Among 10 crystals of three elements, we look for one whose elastic constant C33 is 388.0 GPa, give or take 20.0 GPa, using r2SCAN+D3(BJ)-ATM in the unnamed plane-wave code to calculate one candidate after another. Earlier calculations supply one number per candidate, the volume per atom:

```
candidate	structure	volume per atom (Å³)
Al3AsP2	P3m1	21.085
WSeS	P-6m2	19.451
MoSeS	P-6m2	19.396
SnSeS	P3m1	24.864
Al3Sb2As	P3m1	26.887
TiSiO4	P-42_1m	9.003
SiGeO4	P-42_1m	8.485
In2TeS	P3m1	31.170
Sc4InN5	I4/m	11.545
Au2BrF	I4_1md	22.189
```

Among crystals of three elements, a larger volume per atom has mostly gone with a lower elastic constant C33 in earlier results, and the search uses this to pick candidates.

Calculated first, MoSeS yields an elastic constant C33 of 43.8 GPa.

The value falls short, which calls for a smaller volume per atom. Next comes TiSiO4, with 9.003 Å³, and it yields 608.1 GPa.

A linear estimate from the last two results points to a volume per atom near 13.057 Å³. The closest remaining candidate is Sc4InN5, with 11.545 Å³, and its result is 386.1 GPa.

This crystal meets the target, and the search stops here.